**Search among crystals of space group R3m for a given mean nearest-neighbour distance**

This section searches 14 crystals of space group R3m for one with a mean nearest-neighbour distance of 2.747 Å to within 0.040 Å, calculating the mean nearest-neighbour distance of each candidate in turn with r2SCAN in VASP. The following table gives the mean atomic mass, known beforehand, for every candidate.

| candidate | mean atomic mass (u) |
|---|---|
| Sr2CdPt | 121 |
| Al2CuAg | 56 |
| KNbO3 | 36 |
| CaZn3O4 | 38 |
| Zr4HfCN4 | 61 |
| NaScPBr | 45 |
| Al7Sb3P4 | 48 |
| SrTiO2 | 42 |
| CoCu2Ag2 | 80 |
| InAgSe2 | 95 |
| BiP | 120 |
| In2BiP | 117 |
| Cd2SnPb2Te5 | 140 |
| InAlN2 | 42 |

Among crystals of space group R3m, a higher mean atomic mass mostly goes with a larger mean nearest-neighbour distance, according to earlier results. The choice of the next candidate follows this trend.

The first candidate is In2BiP. Its mean nearest-neighbour distance comes out as 2.655 Å.

The result is too low. Sr2CdPt, with a higher mean atomic mass of 121 u, follows and gives 3.014 Å.

Too high. Moving to a lower mean atomic mass, BiP (120 u) is calculated next and gives 2.735 Å.

This crystal satisfies the tolerance for the target value 2.747 Å, which ends the search after three runs.